# Which biaxial strain in the (001) plane gives the wanted density for Al2AsP (P-4m2)

To find the biaxial strain in the (001) plane that gives Al2AsP (P-4m2) a density of 2.890 g/cm³ (within 0.006 g/cm³), I ran ABINIT with RPBE at several settings. Keep in mind that the settings are limited to 0, +1.5, +3 and +4.5 %.

I started at 0 %. That gave 2.938 g/cm³. The value so far is too high. We know that stretching a crystal usually lowers its density. So I tried +3 % next. It gives 2.851 g/cm³. A straight line through the two latest results hits the target near +1.7 %. The nearest setting is +1.5 %, and there the result was 2.893 g/cm³. This lies within the tolerance of the target. The search took three runs.

For reference, this is the full list of runs in the order they were done.

```
strain (%)  density (g/cm³)
0                     2.938
3                     2.851
1.5                   2.893
```